Which of 9 sheets that contain tellurium reaches an ionisation energy of 5.205 eV, within 0.100 eV? Each candidate is calculated in turn with LDA in GPAW 26.7.0. The crystal structures had been relaxed beforehand with r2SCAN+D3(BJ).

The band gap of each candidate, known from earlier calculations, is listed below.

| candidate | form | band gap (eV) |
|---|---|---|
| Bi2TeSe2 | parallel, Se over Se | 0.8 |
| CdMoTeO6 | single layer | 3.1 |
| TeSeO6 | single layer | 2.6 |
| HgPbTe2 | single layer | 0.5 |
| BiSb5Te9 | 2 layers | 0.5 |
| Sb2TeSe2 | single layer | 0.7 |
| GaTe | 3 layers | 0.6 |
| Hg4TeSO8 | single layer | 2.2 |
| Ga4TeSe3 | 2 layers | 1.2 |

Since earlier results for sheets that contain tellurium mostly pair a larger band gap with a higher ionisation energy, the search is steered accordingly. Starting with BiSb5Te9, the result is 4.891 eV. Since the result is too low, Sb2TeSe2 is taken next, with its larger band gap of 0.7 eV. It gives 5.477 eV. Drawn through the last two results, a straight line meets the target at a band gap of about 0.6 eV. Nearest among those left is GaTe, at 0.6 eV. It yields 4.995 eV. No untried candidate has a band gap between 0.6 eV and 0.7 eV, the interval indicated by the results and by the rule guiding the search. The search therefore stops, with the 4.995 eV of GaTe as the nearest result.